## Setting the mean nearest-neighbour distance of Ba3ZrTi2O9 (P4mm) by biaxial strain in the (001) plane

For Ba3ZrTi2O9 (P4mm), I searched for the biaxial strain in the (001) plane that gives a mean nearest-neighbour distance of 2.144 Å, within 0.003 Å. The runs used SCAN in VASP 6.6.1. At the moment the only settings I can compute are -2, -1, 0 and +2 %.

Starting at 0 %, I got 2.158 Å. Right now the value is too high. Since stretching a crystal usually moves its atoms apart, I moved to -1 %. The value there is 2.143 Å.

That is close enough to the target of 2.144 Å, and I stopped there. An interpolation between the runs places exactly 2.144 Å near -0.93 %.